This section describes a search for the biaxial strain in its plane that brings the minimum optical phonon frequency of WPCl (single layer) to 196 cm⁻¹, with a tolerance of 1 cm⁻¹. All runs use PBE in SIESTA 5.4.2. The available settings are limited to 0, +1, +2 and +4 %, and no runs are possible at other values.

At 0 %, a value of 199 cm⁻¹ is obtained in the first run. Because the first run was placed at the end of the available range and its value was too high, the search is restricted to the settings on one side. The next run uses +1 %, and 195 cm⁻¹ is obtained. This is within the tolerance around the target of 196 cm⁻¹, and the search is ended after two runs.